The question is which of 11 crystals of space group R3m that contain phosphorus has a minimum direct gap of 2.31 eV, within 0.07 eV. The minimum direct gap is calculated with r2SCAN+D4 in the unnamed plane-wave code, one candidate after the other. Earlier calculations give the mean nearest-neighbour distance of every candidate. The values are listed below.

```
candidate    mean nearest-neighbour distance (Å)
Ga2In5P7                                    2.47
Al2AsP                                      2.39
In2AsP                                      2.57
GaAlP2                                      2.36
In7As6P                                     2.62
In5As2P3                                    2.57
Ga2AsP                                      2.37
AgBiPI                                      2.83
Ga5As2P3                                    2.37
AlGa3As2P2                                  2.38
Al3In2As3P2                                 2.45
```

For crystals of space group R3m that contain phosphorus, earlier results link the two properties. Those with a larger mean nearest-neighbour distance mostly have a smaller minimum direct gap. The next candidate is chosen on this basis. Candidate 1 is In7As6P, with a result of 0.23 eV. This falls short. The next candidate, GaAlP2, has a smaller mean nearest-neighbour distance of 2.36 Å. Its result is 2.35 eV. This crystal is the match. The search took two runs.